Here the goal is a Debye temperature of 234.5 K for ZnAlSbTe (R3m), within 1.0 K, and the setting to vary is share of Zn replaced by Mg. All runs use PET-OMat-S+D3(BJ) in UPET. The available runs are at 0, 33.3, 66.7 and 100 %, and computing at any other setting was not possible.

The first run, at 33.3 %, gives 241.4 K. That is too high, and one run doesn't show which way to go, so the second run is at 0 %. It gives 247.4 K. Drawing a straight line through the last two points puts the target near 72 %. At 66.7 %, the closest setting available, the result is 235.0 K. That is within tolerance of the target, so the search stops here.